The aim is to find the share of P replaced by Si at which the lattice parameter a of B6AsP5 (Cm) comes to 10.725 Å, within 0.005 Å, using r2SCAN calculations in VASP 6.6.1. The accessible settings are limited to 0, 6.67, 10 and 20 %, and no intermediate values can be run.

The first run, at 6.67 %, gives 10.743 Å. Since the value is too high and a single run gives no direction, a second run follows at 10 %, giving 10.765 Å. This moved away from the target, so 0 %, on the other side, is tried next and gives 10.726 Å. This meets the target of 10.725 Å within the tolerance, and no further runs are needed after three runs.

In order of execution, the runs discussed so far are summarized below.

| share replaced (%) | a (Å) |
|---|---|
| 6.67 | 10.743 |
| 10 | 10.765 |
| 0 | 10.726 |